We determine the pressure at which the lattice parameter c of LiHgB2C2 (P-3m1) reaches 8.99 Å to within 0.02 Å, using r2SCAN+D3(BJ)-ATM calculations performed with the unnamed plane-wave code. The set of settings at which runs were possible comprises 0, 2, 4, 6 and 8 GPa and no others.

The first run, at 0 GPa, gives 9.53 Å. The value obtained so far is too high. Since pressure usually shortens the lattice parameters, the next run used 2 GPa, which gave 9.34 Å. A straight line through the last two runs reaches the target at approximately 5.7 GPa. The nearest available setting, 6 GPa, gives 9.06 Å. The change was in the correct direction yet insufficient. Continuing to 8 GPa yields 8.95 Å. Results for the neighbouring settings 6 GPa and 8 GPa lie on either side of the target of 8.99 Å, and neither is within the tolerance. The best available setting is thus 8 GPa, which gives 8.95 Å. Interpolating linearly between the two results yields an estimate of about 7.3 GPa.